For Ga4Se3S (P3m1), which biaxial strain in the (0001) plane brings the density to 5.09 g/cm³, give or take 0.02 g/cm³? We find out by running r2SCAN+D3(BJ) in VASP 6.6.1. Keep in mind that the runs are limited to -4.5, -3, -1.5 and 0 %.

At 0 %, the first result is 4.79 g/cm³. The current value is too low. From physics, stretching a crystal usually lowers its density, so the search moves on to −1.5 %. The result is 4.90 g/cm³.

The last two runs, joined by a straight line, point to roughly −4.1 %. We take −4.5 %, the nearest option, which gives 5.14 g/cm³. Since −4.5 % and −1.5 % bracket the target, the next run is at −3 %, between them, and gives 5.02 g/cm³. There is no setting that meets the target. It lies between the results for −4.5 % and −3 %, and neither is close enough. We keep −4.5 % as the closest, with 5.14 g/cm³, and note that a linear interpolation gives about −3.9 % for 5.09 g/cm³.